Which strain along [010] under uniaxial stress brings the band gap of SiGeO4 (Cmmm) to 2.64 eV, give or take 0.01 eV? The calculations below, done with LDA in PySCF, settle it. Before these runs, all structures were relaxed with PBEsol. Runs were only possible at 0, +1, +2 and +3 %, so the answer is limited to those points.

At 0 %, the first calculation comes out at 2.89 eV. With the first run at the end of the range already too high, the search could only move one way. Running +1 % gave 2.80 eV. Drawing a straight line through the last two points puts the target near +2.8 %. At +3 %, the closest setting available, the result is 2.63 eV. That is within tolerance of the target, so the search stops here.